Young's modulus as a selection criterion within crystals that contain zinc

The question here is which of 15 crystals that contain zinc has a Young's modulus of 46 GPa, within 4 GPa. The Young's modulus was calculated with SevenNet-l3i5 in SevenNet, for one candidate at a time. From earlier calculations, the formation energy of each candidate is known. We list these values here.

| candidate | structure | formation energy (eV/atom) |
|---|---|---|
| MgSc2ZnAl2O8 | Imm2 | -2.90 |
| ZnCd2HgS4 | Amm2 | -0.54 |
| MgZn6CdO8 | Cm | -1.52 |
| Zn2PCl | P-6m2 | -0.23 |
| Zn4CdCuO6 | Cm | -1.15 |
| MgZnCd2S4 | P3m1 | -0.86 |
| ZnHgO2 | P3m1 | -0.74 |
| Zn4Cu2AuPt | Pmmm | -0.25 |
| MgZnSiO4 | I2_12_12_1 | -2.40 |
| MgZn3Cu2O6 | R3 | -1.24 |
| ZnCuTe2 | Pmc2_1 | -0.21 |
| Mg4ZnCdO6 | Cm | -2.16 |
| MgZn3Cd2O6 | R3 | -1.47 |
| Zn4CdGeO6 | Cm | -1.23 |
| Zn2Fe3Co3C2 | P4mm | -0.06 |

In earlier results for crystals that contain zinc, the formation energy and the Young's modulus mostly move in opposite directions, so that a higher formation energy goes with a lower Young's modulus. We use this to pick candidates.

We started with MgZn3Cu2O6, which gives 59 GPa. The value lies above the target. A crystal with a higher formation energy is therefore next: MgZnCd2S4, whose formation energy is -0.86 eV/atom. It gives 48 GPa. That matches the target of 46 GPa, so this is the crystal sought, found after two runs.